We want to find the pressure at which SiS2 (I-42d) has a minimum direct gap of 3.221 eV, allowing 0.040 eV either way. Each run is a calculation with MS1 in VASP. Runs are available at 0, 1.5, 3 and 6 GPa and at no other settings.

The first run, at 0 GPa, gives 4.056 eV. The value from the first run, made at the end of the range, is too high. The remaining settings all lie on one side, so 1.5 GPa comes next. It yields 3.840 eV. From a linear estimate through the last two runs we get about 5.8 GPa, so we run at the nearest available setting, 6 GPa. It gives 3.193 eV. At 6 GPa we get 3.193 eV, which meets the target. The search needed three runs.